**Adjusting the lattice parameter c of TaS2 (P6_3/mmc) by varying the share of Ta replaced by Nb**

Here the aim is to adjust the share of Ta replaced by Nb until the lattice parameter c of TaS2 (P6_3/mmc) comes within 0.0090 Å of 11.9578 Å. Each run is a calculation with rev-vdW-DF2 in VASP 6.6.1. The available settings are limited to 0, 25, 50, 75 and 100 %, and the answer must be sought among these.

We begin at 100 % and obtain 11.8097 Å. With the first run at an end of the range and its result too low, the remaining candidates lie on one side. 50 % is run next and gives 11.9199 Å. A linear estimate from the last two runs places the target near 33 %. The closest setting we can use is 25 %, and there the result is 11.9638 Å. The result meets the target of 11.9578 Å within the tolerance, and no further runs are needed.